We want the elastic constant C11 of ScS (rock salt) to be 322.30 GPa, within 4.00 GPa, and vary the pressure to get there. The calculations use PET-OMAD-S in UPET. Only the following settings can be run: 0, 2.5, 5 and 7.5 GPa.

A first calculation at 0 GPa gives 267.57 GPa. Next run: 2.5 GPa, which gives 294.30 GPa. It was chosen because the first run used a setting at one end of the range and gave too low a value, so all remaining candidates lie on one side.

A linear estimate through the two latest runs points to about 5.1 GPa. Taking the nearest setting, 5 GPa, we obtain 323.21 GPa. The result falls within the tolerance. No further runs are needed.